On the biaxial strain in the (11-20) plane required for a prescribed maximum zone-centre phonon frequency without LO shift of InCuO2 (R-3m)

For InCuO2 (R-3m), the biaxial strain in the (11-20) plane is sought that yields a maximum zone-centre phonon frequency without LO shift of 647.3 cm⁻¹, with a tolerance of 3.0 cm⁻¹. Answers are obtained from SevenNet-l3i5 calculations carried out with SevenNet 0.13.0. In the present work, only the settings -1.6, -0.8, 0, +0.8 and +1.6 % were accessible to calculation.

The first run, at +0.8 %, gives 603.5 cm⁻¹. This value is too low, and since a single run does not indicate the direction of change, a second run is made at 0 %. It gives 618.1 cm⁻¹. A straight line through the last two runs reaches the target at approximately -1.60 %. The nearest available setting, -1.6 %, gives 647.6 cm⁻¹. The value thus meets the target of 647.3 cm⁻¹ within the stated tolerance, and the search ends here after three runs.